The lattice parameter c of Y3InN4 (Pmmm) depends on the share of Y replaced by Al, and the task is to find the setting at which it equals 6.1034 Å within 0.0400 Å. All calculations use revPBE in SIESTA 5.4.2. For this question, the available settings are 0, 33.3, 66.7 and 100 %. Runs at any setting in between cannot be made.

The first calculation, at 33.3 %, gives 6.5406 Å. The value lies above the target. Since one run alone does not indicate the direction to take, a second calculation is done at 0 %, which gives 6.8689 Å. By a linear estimate from the two most recent runs, the target lies at about 78 %. The calculation at the nearest available setting, 66.7 %, gives 6.3698 Å. The change was in the right direction, though too small, and the setting is therefore taken further, to 100 %. The result is 6.0769 Å. This is within the tolerance, and the search ends here after four runs. A closer estimate follows from interpolating between the runs, which gives about 97.0 % for exactly 6.1034 Å.